**Tuning the minimum direct gap of Al2Ga2GeO8 (C2/m) through the strain along [001] under uniaxial stress**

Here the task is to find which strain along [001] under uniaxial stress gives Al2Ga2GeO8 (C2/m) a minimum direct gap of 3.078 eV, within 0.006 eV, and PBE calculations in CP2K do the work. The starting point is a set of structures relaxed with PBEsol, a different method from the one behind these results. Keep in mind, though, that runs are possible at -1, 0, +1 and +2 % and nowhere in between.

First we try 0 %. That gives 3.047 eV. That is too low, and from a single run we can't tell which way to move, so the second run goes at +1 %. It gives 3.007 eV.

From the last two runs, a straight line suggests about -0.8 %. So -1 % is next, being the nearest we have, and it comes out at 3.081 eV. That result is within the tolerance, and the search ends.